The aim was to find which of 13 crystals that contain cadmium had a minimum direct gap of 2.311 eV, within 0.100 eV. The minimum direct gap was calculated with LDA in CP2K, one candidate at a time. Before these calculations, all structures had been relaxed using PBEsol. The candidates and their known values of mean atomic mass were as follows.

| candidate | mean atomic mass (u) |
|---|---|
| Zn3Cd2SeS4 (R3m) | 62.8 |
| CdTiO3 (R-3) | 41.7 |
| Cd6Te3Se2S (Pm) | 103.9 |
| Sc2CdO4 (spinel) | 38.0 |
| ZrTiCd2O6 (R3) | 46.0 |
| MgAlGa3CdO8 (R3m) | 35.8 |
| MgCd3O4 (Amm2) | 53.2 |
| Sc2CdSe4 (I-4) | 74.0 |
| Zn3CdO4 (Cm) | 46.6 |
| Zn2Cd2SeS3 (P3m1) | 66.3 |
| Zn2CdS3 (P3m1) | 56.6 |
| MgCdSe2 (P3m1) | 73.7 |
| Cd2Si2Sb3P (C2) | 84.7 |

In earlier results for crystals that contain cadmium, those with a higher mean atomic mass had mostly shown a smaller minimum direct gap. The candidates were selected on this basis.

The search started with MgCdSe2, for which the result was 1.019 eV. Since the value was below the target, the search moved to a lower mean atomic mass with Zn3CdO4, at 46.6 u, which gave 0.231 eV. Zn3CdO4 did not follow the expected trend. Its result lay further from the target, showing that more than the mean atomic mass mattered, and the search continued from there. A result that low called for a lower mean atomic mass. The next candidate, Sc2CdO4, with a mean atomic mass of 38.0 u, gave 2.746 eV. From the last two results, a straight line gave a mean atomic mass of roughly 39.5 u for the target. CdTiO3, with 41.7 u, was nearest among those left and gave 3.018 eV. The result for CdTiO3 moved away from the target, against the rule of thumb, so the mean atomic mass was not all that counted. The search went on. A result that high called for a higher mean atomic mass. The next candidate, ZrTiCd2O6, with a mean atomic mass of 46.0 u, gave 2.333 eV. This crystal met the tolerance, and the search stopped after five runs.